Here the search runs over 13 crystals that contain germanium, seeking a band gap of 1.39 eV within 0.10 eV. We compute one candidate at a time, with AM05 in ABINIT 10.8.3. Before these calculations, the structures were relaxed using PBE, which is not the method used for the values here.

For each candidate the mean atomic mass is known in advance, as shown in the following table.

| candidate | mean atomic mass (u) |
|---|---|
| Si2GeN4 (P2_1/m) | 26.4 |
| Si4Ge3C (P-43m) | 42.8 |
| GeO2 (P3_121) | 34.9 |
| HfGeO3 (cubic perovskite) | 59.8 |
| SiGeO4 (I-4) | 27.5 |
| TiGeO3 (cubic perovskite) | 33.7 |
| TiGe2SnO6 (P4/mmm) | 40.8 |
| HfSi3GeSnN8 (Pm) | 40.4 |
| Si2GeC (P-4m2) | 35.2 |
| GeO2 (P4_12_12) | 34.9 |
| GeO2 (rutile) | 34.9 |
| Si3GeSn2N8 (Pm) | 36.2 |
| Si9Ge (I-4) | 32.5 |

We choose with a rule drawn from earlier results for crystals that contain germanium: a higher mean atomic mass mostly means a smaller band gap.

For the first candidate, GeO2 (P3_121), the calculation gives 3.23 eV. The value exceeds the target, so we turn to a crystal with a higher mean atomic mass. For Si4Ge3C, at 42.8 u, the result is 0.00 eV. From a straight line through the last two results, the target should lie at a mean atomic mass of about 39.4 u. Among the remaining crystals, HfSi3GeSnN8 is closest with 40.4 u. Its result is 1.95 eV. A straight line through the last two results puts the target at a mean atomic mass of about 41.1 u. Of the candidates left, TiGe2SnO6 comes nearest (40.8 u), and it gives 1.44 eV. Since the result lies within the tolerance, this is the crystal sought and no further candidates need checking.